Calculations with PET-OMAD-S, performed in UPET 0.3.1, are used to find the share of Hf replaced by Al at which HfB2 (P6/mmm) has an entropy at 298 K of 12.2 J/(K·mol of atoms), allowing a deviation of 0.2 J/(K·mol of atoms). Calculations are available only at the settings 0, 25, 50, 75 and 100 %.

A first calculation at 25 % gives a value of 14.5 J/(K·mol of atoms). The first result exceeds the target. To learn which way the value changes, a second run is made at 50 %, and it yields 14.0 J/(K·mol of atoms).

Since the previous step was in the right direction but too short, the search goes further, to 75 %, where the result is 13.2 J/(K·mol of atoms). The last step went in the right direction but not far enough, so the next run is made further on, at 100 %. It gives 12.1 J/(K·mol of atoms). This meets the target of 12.2 J/(K·mol of atoms) within the tolerance, and the search concludes after four runs.